Which of 12 crystals of three elements has an effective electron mass of 0.38 mₑ, within 0.05 mₑ? The effective electron mass is calculated with r2SCAN in VASP, one candidate at a time. The crystal structures had been relaxed with PBE before these calculations.

Earlier calculations give the minimum direct gap of each candidate. The table lists these values.

| candidate | structure | minimum direct gap (eV) |
|---|---|---|
| Mg2Zn3O5 | R-3m | 2.3 |
| Mg5SeS4 | R3m | 3.3 |
| SiCO4 | P2_1 | 7.1 |
| Lu3GaO6 | R3 | 4.7 |
| MgTiO3 | R3m | 3.7 |
| SnAs2S4 | Pnma | 0.9 |
| K5NaS3 | P-62m | 1.9 |
| InB3N4 | P-6m2 | 0.4 |
| TiSi5N8 | R-3m | 1.3 |
| Al3SbAs2 | P3m1 | 1.0 |
| ScAlO3 | R3m | 4.9 |
| TiSiO4 | P-42_1m | 2.0 |

Among crystals of three elements, earlier results link a larger minimum direct gap to a larger effective electron mass in most cases. This guides the search.

The search begins with InB3N4, which gives an effective electron mass of 0.26 mₑ. The result is too low. We turn to a larger minimum direct gap and choose SnAs2S4 (0.9 eV). It yields 0.28 mₑ. A linear estimate from the last two results points to a minimum direct gap near 3.4 eV. The closest remaining candidate is Mg5SeS4 (3.3 eV). Its result is 0.26 mₑ. The calculation for Mg5SeS4 moved away from the target. So the rule based on the minimum direct gap does not always hold. The search proceeds. Since the result is too low, Lu3GaO6 comes next. Its minimum direct gap of 4.7 eV is larger. The calculation gives 0.39 mₑ. The crystal matches the target within the tolerance. The search ends.